Target Debye temperature 185.18 K, tolerance 10.00 K, among 10 crystals of three elements. Calculations one candidate at a time, PBEsol in the unnamed code. Mean nearest-neighbour distance of each candidate, from earlier calculations:

\begin{tabular}{lrr}
\hline
candidate & structure & mean nearest-neighbour distance (Å) \\
\hline
Li2CrO4 & Cmcm & 1.75 \\
Na4HgAs2 & R-3m & 2.77 \\
Bi4SeS5 & P2\_1/m & 2.69 \\
Hg2TeSe & R3m & 2.69 \\
Li2NiO2 & Immm & 1.90 \\
NbWMo2 & P2/m & 2.73 \\
Hg3Te2S & P3m1 & 2.68 \\
Zr2SnC & P6\_3/mmc & 2.49 \\
CaNiCl3 & cubic perovskite & 2.49 \\
Lu3AlO6 & R-3 & 2.01 \\
\hline
\end{tabular}

The choice of candidate relies on earlier results for crystals of three elements, in which a larger mean nearest-neighbour distance mostly came with a lower Debye temperature.

Starting with Li2NiO2, the Debye temperature comes out as 599.24 K. A larger mean nearest-neighbour distance should lower the result. Candidate Na4HgAs2 (2.77 Å) gives 184.58 K. Search complete after two runs: Na4HgAs2, with 184.58 K.